**The pressure at which MgZnSnO4 (Imma) reaches a desired lattice parameter c**

We look for the pressure that brings the lattice parameter c of MgZnSnO4 (Imma) to 8.67 Å, within 0.01 Å, using PBEsol calculations in VASP 6.6.1. Each candidate setting must come from this list: 0, 1.5, 3 and 6 GPa.

At 0 GPa, the calculation returns 8.70 Å.

The value so far is too high. Since pressure usually shortens the lattice parameters, the next run moves to 1.5 GPa, which gives 8.67 Å. That meets the target of 8.67 Å within the tolerance, so no further runs are needed.